The search covers 14 crystals that contain cobalt, with a target Debye temperature of 669.33 K and a tolerance of 10.00 K. The Debye temperature of one candidate at a time is calculated with PET-OMat-S in UPET 0.3.1. For each candidate, the mean nearest-neighbour distance from previous calculations is given in the table below.

```
candidate     structure  mean nearest-neighbour distance (Å)
FeCoSiGe           P4mm                                2.426
Al6CoPtRh4       P4/mmm                                2.579
Co2CuAg            P2/m                                2.583
CoNi2Sn6         I4/mmm                                2.693
CoIr2Si6           Immm                                2.368
TaCo3        Cu3Au type                                2.571
Al2Co4SiGe3          Cm                                2.362
Mn2CoCuGeSn        P3m1                                2.524
CoNi2B3            C2/m                                1.944
TiCo3C            Pm-3m                                2.033
Fe2CoNi            P2/m                                2.434
CoCu               R-3m                                2.492
Ti3Co4Rh           R-3m                                2.423
Co3NiSi3Ge           Pm                                2.294
```

In earlier results for crystals that contain cobalt, the Debye temperature is mostly lower when the mean nearest-neighbour distance is larger. This relation is used to select the next candidate.

First, CoCu is calculated. Its Debye temperature is 415.19 K. Too low. Moving to a smaller mean nearest-neighbour distance, the next candidate is TiCo3C (2.033 Å), with a result of 455.87 K. With the result too low, the search turns to a smaller mean nearest-neighbour distance. CoNi2B3, with 1.944 Å, gives 666.72 K. This crystal therefore meets the criterion, and the search stops after three runs.